TaPbSe2 (P-6m2): density against pressure

We look for the pressure at which TaPbSe2 (P-6m2) has a density of 10.059 g/cm³. A deviation of up to 0.030 g/cm³ is accepted. Each run is a PBEsol calculation with VASP 6.6.1. The list of possible settings is fixed: 0, 1, 2, 3 and 4 GPa. Runs at other settings are not possible.

The first run, at 0 GPa, gives 9.549 g/cm³. The last result is too low. The relevant physics is that pressure raises the density. 2 GPa lies on the side this suggests. Its result is 9.814 g/cm³. Drawing a straight line through the last two results gives about 3.8 GPa. The next run is at 4 GPa, the nearest option. The result is 10.054 g/cm³. That is close enough to 10.059 g/cm³. We stop after three runs.